Search for Al2AsN (P4/mmm): at what strain along [100] under uniaxial stress is the volume per atom equal to 13.539 Å³, within 0.020 Å³? Each run is a PBE+D3(BJ) calculation in CP2K 2026.2. Runs are available only at -4.5, -3, -1.5 and 0 %.

The first run is at −1.5 %. It gives 13.430 Å³.

The value so far is too low. Since stretching a crystal usually gives it more volume, the next setting is 0 %. It gives 13.531 Å³.

This is within the tolerance. The search ends.